We look for a crystal among 9 films that contain zinc whose ionisation energy is 5.320 eV, within 0.030 eV. The ionisation energy is calculated with SCAN, using VASP, for one candidate after the other. For the structure relaxation, r2SCAN was used, which is not the method behind the values shown here.

The table below collects the band gap of the candidates, taken from earlier calculations.

<table>
<tr><th>candidate</th><th>crystal structure</th><th>film</th><th>band gap (eV)</th></tr>
<tr><td>ZnPbSeS(10-10)</td><td>P6_3mc</td><td>10.2 Å</td><td>1.32</td></tr>
<tr><td>ZnCdO2(11-20)</td><td>R3m</td><td>6.9 Å</td><td>1.12</td></tr>
<tr><td>ZnS(10-10)</td><td>wurtzite</td><td>13.1 Å</td><td>2.75</td></tr>
<tr><td>ZnO(110)</td><td>rock salt</td><td>15.1 Å</td><td>0.50</td></tr>
<tr><td>ZnSnAs2(110)</td><td>I-42d</td><td>8.3 Å</td><td>0.59</td></tr>
<tr><td>MgZn2Te3(11-20)</td><td>P3m1</td><td>8.7 Å</td><td>2.38</td></tr>
<tr><td>Zn2TeS(11-20)</td><td>R3m</td><td>6.1 Å</td><td>2.16</td></tr>
<tr><td>MgZnO2(010)</td><td>Pmc2_1</td><td>16.8 Å</td><td>2.07</td></tr>
<tr><td>ZnHgTeSe(11-20)</td><td>P3m1</td><td>12.9 Å</td><td>0.83</td></tr>
</table>

Earlier results for films that contain zinc show that those with a larger band gap mostly have a higher ionisation energy. We use this to guide the choice of the next candidate.

We begin with ZnPbSeS(10-10). Its ionisation energy comes out as 5.445 eV. Too high. The next choice is ZnCdO2(11-20), with a smaller band gap of 1.12 eV, and it yields 5.864 eV. Against the rule of thumb, ZnCdO2(11-20) took us further from the target. The band gap is clearly not the only factor, so the search continues. Since the result is above the target, we look for a smaller band gap. ZnO(110), at 0.50 eV, gives 5.326 eV. This crystal is the one we were looking for, so the search ends after three runs.